Finding the thickness of a film with (100) faces that gives SnO2 (P4_2/mnm) a chosen minimum direct gap

I tried to determine the thickness of a film with (100) faces at which SnO2 (P4_2/mnm) reaches a minimum direct gap of 2.249 eV, allowing a deviation of 0.020 eV. All runs were done with r2SCAN in VASP. The crystal structures used here had already been relaxed with PBEsol. Only 4.8, 7.2, 9.5 and 11.9 Å could be used as settings in my runs.

At 9.5 Å, where I began, the value came out as 2.106 eV. The first result was too low. To see which direction would bring it up, I also calculated at 4.8 Å and got 2.373 eV. Because the target fell between the values at 4.8 Å and 9.5 Å, I picked 7.2 Å as a point in between, which gave 2.238 eV. That is close enough to the target of 2.249 eV, and the search ended after three runs.